In this protocol the Young's modulus of 10 crystals of space group Imm2 that contain sulfur is calculated one crystal after the other with MACE-MPA-0 in MACE 0.3.16 until one of them reaches 60.01 GPa within 0.60 GPa. Earlier calculations provide the mean nearest-neighbour distance for every candidate, and these values are collected in the table below.

| candidate | mean nearest-neighbour distance (Å) |
|---|---|
| MgZn2TeS2 | 2.4539 |
| Mg2CdSe2S | 2.5306 |
| Mg5ZnHg2Se4S4 | 2.5014 |
| TaNbCS | 2.3245 |
| Mn2HgSe2S | 2.5259 |
| Mg2Zn2CdS5 | 2.4284 |
| Zn2CdTeS2 | 2.4654 |
| MgZn2Hg2S5 | 2.4184 |
| Mg3TeSeS | 2.5896 |
| Zn3TeSeS | 2.4781 |

Since earlier results for crystals of space group Imm2 that contain sulfur show a lower Young's modulus mostly accompanying a larger mean nearest-neighbour distance, this relation serves as a guide in the search.

The first candidate is MgZn2TeS2, for which the Young's modulus comes out as 50.73 GPa. Because the last result is too low, we move to Mg2Zn2CdS5, whose mean nearest-neighbour distance of 2.4284 Å is smaller. The calculation yields 59.67 GPa. That agrees with the target of 60.01 GPa closely enough, so this is the crystal in question, and the search stops.